Task: tune the biaxial strain in its plane until ZnCl2 (single layer) has a minimum direct gap of 4.711 eV, within 0.010 eV. All runs are PBE+D3(BJ) in GPAW. Structures come from an earlier relaxation with PBE. The available settings are limited to -2, -1, 0, +1 and +2 %, and the answer must be sought among these.

We started at +2 % and got 4.535 eV. First run was at the edge of the available settings, and the value fell short. That leaves only settings on one side to try. Running +1 % next: 4.600 eV.

Drawing a straight line through the last two points puts the target near −0.7 %. So next is −1 %: 4.715 eV. That is within the tolerance, so the search stops here after three runs.

For the record, every run described so far is listed below in the order it was done.

\begin{tabular}{lr}
\hline
strain (\%) & minimum direct gap (eV) \\
\hline
2 & 4.535 \\
1 & 4.600 \\
-1 & 4.715 \\
\hline
\end{tabular}